We search for the biaxial strain in the (001) plane that sets the volume per atom of MnAlCo2 (Heusler) to 10.99 Å³ within 0.01 Å³. Each run uses PBEsol in VASP. Calculations are available only at -1.5, -0.75, 0, +0.75 and +1.5 %.

The initial setting is +0.75 %. It yields 11.19 Å³. The current result is too high. It is known that stretching a crystal usually gives it more volume. This points to -0.75 %, which yields 11.05 Å³. Fitting a straight line to the last two points gives roughly -1.39 %. The nearest setting we can use is -1.5 %. It returns 10.99 Å³. The target, 10.99 Å³, is thus met within the tolerance. In total the search took three runs.

The runs described above are collected below in the order performed.

```json
[
  {"strain (%)": 0.75, "volume per atom (Å³)": 11.19},
  {"strain (%)": -0.75, "volume per atom (Å³)": 11.05},
  {"strain (%)": -1.5, "volume per atom (Å³)": 10.99}
]
```